Our question concerns GeTe (R3m): for which biaxial strain in the (0001) plane is its band gap equal to 0.32 eV, within a tolerance of 0.02 eV? We answer it by calculation, using VASP 6.6.1 with r2SCAN. In the present case, a calculation can be run at -2.4, -1.2, 0, +1.2 and +2.4 % only.

We begin at +1.2 % and obtain 0.66 eV. The result exceeds the target. With only one point, the right direction is unknown, so a second calculation follows at −1.2 %. It gives 0.50 eV. Since the last step brought us closer without reaching the target, we continue in the same direction to −2.4 %. The result is 0.33 eV. With 0.33 eV at −2.4 %, the target has been met. We needed three runs altogether.